The aim of this numerical experiment is to find, among 9 crystals that contain bismuth, one whose effective electron mass is 0.24 mₑ within 0.03 mₑ. The effective electron mass is calculated with RPBE in GPAW, one candidate at a time. The crystal structures were taken from an earlier relaxation with PBE.

The table below gives, for each candidate, the band gap obtained in earlier calculations.

| candidate | band gap (eV) |
|---|---|
| ScAl2BiO6 (R3) | 3.0 |
| K3BiSbCl9 (P3m1) | 2.7 |
| Tl3BiSbCl9 (P3m1) | 2.6 |
| Cs3KAg2Bi2 (Pm) | 0.9 |
| TiWBi2O8 (C2) | 2.0 |
| LuAlBi2O6 (R3) | 3.0 |
| BiSbSe3 (Cc) | 0.7 |
| Rb3BiSbCl9 (P3m1) | 2.8 |
| Na3BiSbCl9 (P3m1) | 2.6 |

For crystals that contain bismuth, earlier results indicate that a larger band gap mostly comes with a larger effective electron mass, so the next candidate is picked accordingly. The calculation for Na3BiSbCl9, the first candidate, yields 0.97 mₑ. Because the last result is too high, we move to BiSbSe3, whose band gap of 0.7 eV is smaller. The calculation yields 0.24 mₑ. With this value inside the tolerance, the crystal sought has been found, and the search ends after two runs.